## Selection of a crystal with a specified effective electron mass from crystals of space group R3m

The search concerned 10 crystals of space group R3m. An effective electron mass of 0.29 mₑ, with a tolerance of 0.05 mₑ, was to be found, and the candidates were calculated one at a time at the PBE+D3(BJ) level with VASP. From earlier calculations, the following values of minimum direct gap are available for the candidates.

```
candidate  minimum direct gap (eV)
Ga4Se3S                       0.92
Ti2BrN2Cl                     1.23
LaNbN2Cl2                     1.88
RbLiBr2O8                     2.45
InSbSe3                       0.53
CdI2                          2.37
Hf2BrN2Cl                     2.46
Zr2BrN2Cl                     2.09
NaBiAsBr                      1.04
CaMg2HgO4                     1.44
```

For crystals of space group R3m, it was found earlier that the effective electron mass is mostly larger where the minimum direct gap is larger. This trend is used in selecting candidates. A first calculation for CdI2 gave 0.78 mₑ. A result above the target was obtained, so LaNbN2Cl2 was selected, having a smaller minimum direct gap of 1.88 eV. The calculation gave 1.55 mₑ. For LaNbN2Cl2, the deviation from the target increased, in contradiction to the rule of thumb. Factors other than the minimum direct gap must contribute, and further candidates were considered. Since the last result was too high, a candidate with a smaller minimum direct gap was taken. For InSbSe3 (0.53 eV), 0.20 mₑ was obtained. The value falls short of the target. Accordingly, Ga4Se3S, whose minimum direct gap is larger at 0.92 eV, was calculated next and yielded 0.14 mₑ. Against expectation, the value for Ga4Se3S lies further from the target. Evidently the minimum direct gap does not determine the outcome alone. The search was continued. A result below the target was obtained, so NaBiAsBr was selected, having a larger minimum direct gap of 1.04 eV. The calculation gave 0.31 mₑ. This crystal meets the tolerance and is recorded as the result of the search, which required five runs.